Share of Cs replaced by Rb needed for a given lattice parameter a in Cs4Au7Sn2 (R-3m)

The lattice parameter a of Cs4Au7Sn2 (R-3m) is to be brought to 6.8323 Å, within 0.0010 Å, by varying the share of Cs replaced by Rb. Each run is a PBEsol calculation in VASP 6.6.1. Runs are possible only at the following settings: 0, 25, 50, 75 and 100 %.

First run: 25 %, giving 6.8551 Å. This is too high, and one run does not show which way to go. A second run at 0 % gives 6.8579 Å. The last step went the wrong way. The next run, on the other side, is at 50 % and gives 6.8357 Å. The last step went the right way but not far enough. The next run, at 100 %, gives 6.8057 Å. The runs at 50 % and 100 % bracket the target. A run at 75 %, between them, gives 6.8287 Å. The target 6.8323 Å lies between the results of the neighbouring settings 50 % and 75 %, yet both miss the tolerance. Closest: 50 %, giving 6.8357 Å. Linear interpolation puts the target at about 62 %.